The aim was to find the strain along [0001] under uniaxial stress at which the maximum zone-centre phonon frequency without LO shift of TiSiC2 (P3m1) came to 725.09 cm⁻¹, within 0.40 cm⁻¹. The runs used PBEsol in VASP. Only a fixed set of settings was available for the simulations: -2, -1, 0, +1 and +2 %.

A first calculation at +2 % yielded 717.06 cm⁻¹. Since the first run, at one end of the settings, had landed too low, the remaining candidates all lay on one side of it. The calculation at 0 % followed and returned 720.66 cm⁻¹.

A straight line through the last two runs reached the target at about −2.5 %. The nearest available setting was −2 %, which gave 725.07 cm⁻¹. The value was within the tolerance of the target, which ended the search after three runs.